# Density of ScAlN2 (P3m1) as a function of pressure

This section searches for the pressure that gives ScAlN2 (P3m1) a density of 3.42 g/cm³, with a tolerance of 0.02 g/cm³. All runs use PET-MAD-S 1.6+D3(BJ), as implemented in UPET. Calculations are available only at 0, 5, 10, 15 and 20 GPa.

The search begins at 10 GPa, with a result of 3.76 g/cm³. Given that pressure raises the density and that the present value is too high, the next run uses 5 GPa. Its result is 3.48 g/cm³. The change was in the right direction, though too small, so 0 GPa is tried next, with 3.39 g/cm³. Since 3.42 g/cm³ falls between the results for the neighbouring settings 0 GPa and 5 GPa, and neither result is within the tolerance, no setting is accepted. The closest is 0 GPa, with 3.39 g/cm³. A straight line through both results meets the target at about 1.7 GPa.